Goal: a minimum direct gap of 1.389 eV for ZrSeS (P3m1), within 0.009 eV, by adjusting the biaxial strain in the (0001) plane. Calculations: r2SCAN+D3(BJ), VASP. I have 0, +1, +2 and +3 % to choose from when setting up runs, and nothing in between.

First run: 0 %, result 1.567 eV. Since the starting setting was already an extreme one and the result was too high, I could only move in one direction. The next run, with +1 %, gives 1.532 eV.

I kept going the same way, to +2 %, and got 1.458 eV. From a linear estimate over the last two runs, the target should be near +2.9 %. The nearest setting I can use is +3 %: 1.389 eV. That is within the tolerance, so the search ends here.